Using UPET 0.3.1 and PET-OMAD-S, we sought the strain along [11-20] under uniaxial stress at which the transverse strain of NbSiC2 (P3m1) comes to -0.52 %, with a tolerance of 0.05 %. The calculations are limited to -2, -1, +1 and +2 %.

At -1 %, the starting value is 0.23 %. So far the result is too high, and a crystal that is stretched in one direction usually shrinks across it. The search therefore moves to +2 %, with -0.50 %. This lies close enough to the target of -0.52 %, and the search is complete after two runs.